The aim is to find which of 15 crystals that contain hafnium has an elastic constant C12 of 101 GPa within 4 GPa. Calculations with PBEsol in SIESTA treat the candidates one after the other. Earlier calculations give the following values of volume per atom for the candidates.

```
candidate     structure  volume per atom (Å³)
Ba2ZrHfO6        P4/mmm                  14.5
HfC         zinc blende                  15.6
HfNbN2            P-6m2                  10.9
HfWSi      half-Heusler                  19.2
HfTiS4              I-4                  25.5
HfPtSi     half-Heusler                  18.4
Hf3TaC4           Pm-3m                  11.8
HfAlCu     half-Heusler                  17.4
HfO2               Pa-3                  11.3
HfO2           P4_2/nmc                  10.9
Hf2SiN4          spinel                  11.5
HfSO              P2_13                  14.9
CaHfSO2          P4/mmm                  16.7
HfSiO4            F-43m                  23.1
HfW2        cubic Laves                  17.9
```

The choice of candidates follows a trend seen in earlier results for crystals that contain hafnium. In these, a larger volume per atom usually comes with a lower elastic constant C12.

The first candidate is HfSO, whose elastic constant C12 comes out at 117 GPa.

This is too high, so we turn to a crystal with a larger volume per atom: HfC, with a volume per atom of 15.6 Å³, gives 169 GPa.

Against expectation, the result for HfC is further from the target, so the volume per atom gives only partial guidance. We keep searching. A larger volume per atom should lower the result, so we calculate HfPtSi, with 18.4 Å³, and find 140 GPa.

From a straight line through the two most recent results, the target corresponds to a volume per atom of about 22.2 Å³. The closest remaining crystal is HfSiO4 (23.1 Å³), with a result of 102 GPa.

This crystal fulfils the criterion, which concludes the search.